### Search over number of layers for a specified electron affinity of CaH2O2 (P-3m1)

At what number of layers does CaH2O2 (P-3m1) have an electron affinity of 1.538 eV, within 0.004 eV? This is determined by calculation, using optB86b-vdW in VASP. The crystal structures were relaxed beforehand with PBE+D3(BJ). The settings that can be calculated are 1, 2, 3 and 4 layers. Values in between cannot be run.

The first run, at 4 layers, gives 1.527 eV. Because the first setting was at the edge of the range and its value was too low, the remaining settings all lie in one direction. 2 layers follows and returns 1.550 eV. With the target bracketed by 2 layers and 4 layers, the next run was made at 3 layers: 1.538 eV. The result is within tolerance of the target of 1.538 eV, and the search closes here.

A complete record of the runs, in order of execution, is given in the table below.

| layers | electron affinity (eV) |
|---|---|
| 4 | 1.527 |
| 2 | 1.550 |
| 3 | 1.538 |